In this exercise we look among 11 crystals that contain aluminium for one with a maximum zone-centre phonon frequency without LO shift of 796.22 cm⁻¹, within 20.00 cm⁻¹. The maximum zone-centre phonon frequency without LO shift is calculated for one candidate at a time with PBE in the unnamed plane-wave code. The following table shows the mean nearest-neighbour distance for each candidate, as obtained in earlier calculations.

```
candidate  structure  mean nearest-neighbour distance (Å)
AlGa2N3         P3m1                               1.9337
Al9Ru2        P2_1/c                               2.5225
ScAlIn2N4      P-42m                               2.0181
AlInAs2          R3m                               2.5259
ScAlGa4N6         Cm                               1.9565
ZnAlInO4         R3m                               1.9674
Al2GaBN4          Pm                               1.7488
Al2CoCu       P4/mmm                               2.5046
Al3InSb4         R3m                               2.7105
AlSb        wurtzite                               2.6923
AlBSbP          P3m1                               2.1706
```

The choice of candidates is guided by earlier results for crystals that contain aluminium, in which a larger mean nearest-neighbour distance mostly comes with a lower maximum zone-centre phonon frequency without LO shift. The calculation for AlSb, our first candidate, yields 310.53 cm⁻¹. Too low. A crystal with a smaller mean nearest-neighbour distance should bring us closer, so we try AlGa2N3 with 1.9337 Å, which gives 728.65 cm⁻¹. A straight line through the last two results puts the target at a mean nearest-neighbour distance of about 1.8111 Å. Nearest remaining: Al2GaBN4 (1.7488 Å), which gives 905.50 cm⁻¹. No untried candidate has a mean nearest-neighbour distance between 1.7488 Å and 1.9337 Å, which is the range that the results so far and the guiding rule point to for the crystal we are after. The search for a crystal meeting the target of 796.22 cm⁻¹ therefore finishes after three runs without a match, and the best result remains that of AlGa2N3, at 728.65 cm⁻¹.